This search goes through 10 crystals that contain gallium looking for an estimated Vickers hardness of 4.50 GPa within 0.10 GPa. The estimated Vickers hardness of each candidate comes from a separate PBE+D3 calculation in SIESTA 5.4.2.

Each candidate's bulk modulus is known from previous calculations and is listed below.

```
candidate           bulk modulus (GPa)
AlGa3Sb4 (P-43m)                  51.5
AlGaSbP (P3m1)                    62.8
GaAs (zinc blende)                67.8
Al3GaSb4 (P-43m)                  53.4
GaN (wurtzite)                   184.8
Ga4AsP3 (P-43m)                   78.0
Ga3SbAs2 (I-4m2)                  57.8
GaSb (zinc blende)                50.1
Ga3SbP2 (I-4m2)                   64.1
AlGaSbAs (P3m1)                   58.4
```

Previous results for crystals that contain gallium show estimated Vickers hardness mostly increasing with bulk modulus, so the candidates are chosen with that in mind. To begin, we calculate AlGaSbP and obtain 5.48 GPa. The result is above the target. Next is GaSb, whose bulk modulus is lower at 50.1 GPa, and it comes out at 4.54 GPa. Since the value is within the tolerance, this is the crystal the search was meant to find.